# CdSe (wurtzite): reaching a target in-plane stress by varying the biaxial strain in the (0001) plane

At which biaxial strain in the (0001) plane does the in-plane stress of CdSe (wurtzite) reach 1.3 GPa, within 0.1 GPa? We answer this with calculations using PET-MAD-S 1.6 in UPET. The calculations can be done only at -1.6, -0.8, +0.8 and +1.6 %.

A first run at −0.8 % gives −0.6 GPa. The last result was too low. The next step follows from the fact that more stretching needs more tensile stress. We therefore try +1.6 %. The run gives 1.2 GPa. The value lies within the tolerance. We stop after two runs.